### Finding the biaxial strain in the (0001) plane that gives Al2GaSb2As (P3m1) a target density

I look for the biaxial strain in the (0001) plane at which the density of Al2GaSb2As (P3m1) comes to 4.70 g/cm³, within 0.01 g/cm³, using r2SCAN in GPAW. I can give results for -2.25, -1.5, -0.75 and 0 % only, since these are the settings at which runs are possible.

The run at 0 % comes first and gives 4.54 g/cm³.

The value so far is too low. Since stretching a crystal usually lowers its density, I moved to -1.5 %, which gave 4.65 g/cm³.

A linear estimate from the last two runs puts the target near -2.18 %, so I run at -2.25 %, the closest available setting. It gives 4.70 g/cm³.

That is close enough to the target of 4.70 g/cm³, and the search ends here.